Adjustment of the density of Zn2Cd2Te3Se (R3m) through the biaxial strain in the (0001) plane

The biaxial strain in the (0001) plane at which the density of Zn2Cd2Te3Se (R3m) reaches 5.570 g/cm³, within 0.020 g/cm³, is determined from calculations with PBE in Quantum ESPRESSO 7.5. Runs can be carried out at -3.6, -2.4, -1.2 and 0 % and at no other settings.

A first run at 0 % gives 5.434 g/cm³. Because stretching a crystal usually lowers its density, and the current value is too low, the search was moved to -1.2 %. There, 5.519 g/cm³ was obtained. A straight line through the last two results reaches the target at about -1.9 %. The nearest available setting, -2.4 %, gives 5.608 g/cm³. The target of 5.570 g/cm³ lies between the results for -2.4 % and -1.2 %, which are neighbouring settings, but neither result is within the tolerance. The closest is -2.4 %, with 5.608 g/cm³. Linear interpolation between the two results reaches the target at about -1.9 %.